**Search for the strain along [001] under uniaxial stress that gives Al3In2As3P2 (Cm) a target band gap**

At which strain along [001] under uniaxial stress does Al3In2As3P2 (Cm) have a band gap of 0.953 eV? A deviation of up to 0.010 eV is accepted. The search uses PBE+D3(BJ) calculations run in CP2K 2026.2. The geometries come from a prior relaxation with PBE. Calculations can be performed at 0, +0.8, +1.6 and +2.4 % and at no other setting.

The search starts at 0 %. The result is 1.069 eV.

Run 1 used the outermost setting. The value was above the target. Settings past this end do not exist. The search therefore continues inward with +1.6 %. This run gives 0.947 eV.

The condition is fulfilled. No further runs are needed.

Interpolating between the runs gives about +1.521 % for exactly 0.953 eV.